The question addressed is at which biaxial strain in the (110) plane the volume per atom of ScGa3N4 (Pm-3m) reaches 10.140 Å³, within 0.010 Å³. This is answered by PBEsol calculations in VASP. The runs are limited to 0, +0.5, +1 and +1.5 %, and no other settings can be calculated.

A first run was made at 0 %, giving 9.993 Å³. The value obtained so far is too low. Since stretching a crystal usually gives it more volume, the next run is made with +1 %, which gives 10.143 Å³. The value is accepted, since it falls within the tolerance of the target. The search ends after two runs.